# A search through crystals that contain aluminium for a wanted effective hole mass

Which of 8 crystals that contain aluminium has an effective hole mass of 0.54 mₑ, within 0.01 mₑ? To answer this, the effective hole mass was calculated one candidate at a time using LDA in VASP. The geometries were not relaxed as part of these calculations, but had been relaxed beforehand with r2SCAN+D3(BJ). The table below gives the band gap for each candidate, taken from earlier calculations.

| candidate | structure | band gap (eV) |
|---|---|---|
| Al2GaB3N6 | P-6m2 | 0.848 |
| Al4Ga2In2Te3Se5 | Pm | 0.716 |
| Al8Se5S3 | Cm | 1.144 |
| Al8Te3Se3S2 | Pm | 0.866 |
| AlGa2BN4 | Pmm2 | 2.227 |
| Al5Ga2InTe3Se5 | Pm | 0.802 |
| Al6Ga2Te3Se5 | Pm | 0.831 |
| Al5Ga3Te3Se3S2 | Pm | 0.876 |

Previous results for crystals that contain aluminium reveal a tendency for a larger band gap to accompany a larger effective hole mass, and the candidates were chosen with this in mind. The first calculation was done for Al6Ga2Te3Se5, and the result is 0.35 mₑ. Because the last result is too low, Al5Ga3Te3Se3S2 was taken next, as its band gap of 0.876 eV is larger, and the calculation gives 0.30 mₑ. Contrary to the rule of thumb, the result for Al5Ga3Te3Se3S2 went away from the target, showing that the band gap is not all that counts, and so the search carries on. Since the result is too low, I chose a crystal with a larger band gap next, namely Al8Se5S3 (1.144 eV), and it gives 0.53 mₑ. This value is sufficiently close to the target, so this crystal is the one the search was aiming for.